The minimum direct gap of crystals of space group Pmn2_1 and selection of a candidate with the target value

Among 12 crystals of space group Pmn2_1, the one with a minimum direct gap of 0.757 eV, within 0.100 eV, was sought. The minimum direct gap was calculated for one candidate at a time at the LDA level with GPAW. The crystal structures had been relaxed beforehand with PBE. Values of the mean atomic mass, available for all candidates beforehand, are collected below.

| candidate | mean atomic mass (u) |
|---|---|
| Cs2InAuCl6 | 79 |
| GaInP2 | 62 |
| Cs2InAuI6 | 134 |
| RuTeSe | 103 |
| MgCdTe2 | 98 |
| BaCaH4 | 30 |
| Cs2InAuBr6 | 106 |
| GaAlN2 | 31 |
| FePCl | 41 |
| Sc2ZrPbO6 | 48 |
| CdPbTe2 | 144 |
| GaHO2 | 26 |

Earlier results for crystals of space group Pmn2_1 show that those with a higher mean atomic mass mostly have a smaller minimum direct gap. This trend was used to guide the choice of candidates.

A value of 0.449 eV was obtained for the first candidate, Cs2InAuBr6. The result lay below the target. Accordingly, a candidate with a lower mean atomic mass was selected, namely MgCdTe2 (98 u), which gave 1.124 eV. A straight line through the last two results put the target at a mean atomic mass of about 102 u. Of the candidates left, RuTeSe came nearest, at 103 u, and gave 0.800 eV. With this value, the crystal sought was found, and no further candidates were examined.